Determination of the strain along [010] under uniaxial stress at which NaNO2 (Imm2) attains a prescribed volume per atom

It is asked at which strain along [010] under uniaxial stress the volume per atom of NaNO2 (Imm2) reaches 14.03 Å³, within 0.01 Å³. The question is answered by calculations with PBE in VASP. The settings open to calculation are restricted to -1, 0, +1 and +2 %.

The first run, at 0 %, gives 13.98 Å³. Because the current result is too low and stretching a crystal usually gives it more volume, the search proceeds to +2 %. The value found there is 14.09 Å³. A straight line drawn through the last two points meets the target at about +0.9 %. The next run is carried out at the nearest available setting, +1 %, with the result 14.03 Å³. Since this falls within the tolerance, the search is complete, three runs having been made.